Here the question is which of 11 crystals of space group C2/m has a formation energy of -1.94 eV/atom, within 0.10 eV/atom. To answer it, I calculate the formation energy with r2SCAN in VASP, one crystal at a time.

Earlier calculations give the volume per atom of each candidate, listed in the table below.

<table>
<tr><th>candidate</th><th>volume per atom (Å³)</th></tr>
<tr><td>La2LuAlO6</td><td>12.76</td></tr>
<tr><td>Sn8Se5S3</td><td>26.17</td></tr>
<tr><td>ZnCd5Te6</td><td>28.55</td></tr>
<tr><td>TaGaO4</td><td>12.51</td></tr>
<tr><td>Ta2Nb3P5</td><td>16.34</td></tr>
<tr><td>YSc2InN4</td><td>12.58</td></tr>
<tr><td>Ta2Mo3</td><td>16.53</td></tr>
<tr><td>Au2As3</td><td>22.49</td></tr>
<tr><td>IrRu</td><td>13.92</td></tr>
<tr><td>ZrHfTiN3</td><td>11.09</td></tr>
<tr><td>HfTi2TaO8</td><td>11.39</td></tr>
</table>

For crystals of space group C2/m, earlier results suggest that the formation energy is mostly higher where the volume per atom is larger. I let this guide the search.

I start with Ta2Nb3P5, whose formation energy comes out as -0.63 eV/atom.

Too high, so the next candidate should have a smaller volume per atom. I pick ZrHfTiN3, with 11.09 Å³, which gives -1.89 eV/atom.

With this crystal I have found the one with -1.94 eV/atom, after two runs in all.